# Searching among crystals of space group P4/mmm that contain carbon for a target density of states near the Fermi level

The search covers 12 crystals of space group P4/mmm that contain carbon, looking for a density of states near the Fermi level of 0.411 states/eV per atom within 0.010 states/eV per atom. I calculated the density of states near the Fermi level for one candidate at a time, with PW91 in GPAW. The table below lists the mean nearest-neighbour distance for each candidate, as known from earlier calculations.

| candidate | mean nearest-neighbour distance (Å) |
|---|---|
| HfWC2 | 2.2395 |
| TaVC2 | 2.1703 |
| ZrTaC2 | 2.2841 |
| TaWC2 | 2.2106 |
| HfTaC2 | 2.2740 |
| TiVC2 | 2.1172 |
| TaMoC2 | 2.2084 |
| HfAlC2 | 2.2454 |
| TaNbC2 | 2.2369 |
| TiNbC2 | 2.2000 |
| HfTiC2 | 2.2523 |
| TiTaC2 | 2.2011 |

A helpful pattern from earlier work on crystals of space group P4/mmm that contain carbon is that those with a larger mean nearest-neighbour distance mostly have a lower density of states near the Fermi level. We can use that to decide which candidate to try.

The search begins with ZrTaC2. Its density of states near the Fermi level is 0.289 states/eV per atom. The value is too low. Going to a smaller mean nearest-neighbour distance leads to TaNbC2 at 2.2369 Å, which gives 0.340 states/eV per atom. From a linear estimate based on the last two results, a mean nearest-neighbour distance of about 2.1712 Å is needed. Among the remaining crystals TaVC2, at 2.1703 Å, is nearest to that. It gives 0.515 states/eV per atom. The last two results, joined by a straight line, reach the target at a mean nearest-neighbour distance near 2.2099 Å. TaWC2 is the nearest remaining candidate, at 2.2106 Å, and comes out at 0.411 states/eV per atom. This crystal is the answer, since its result is within the tolerance of the target.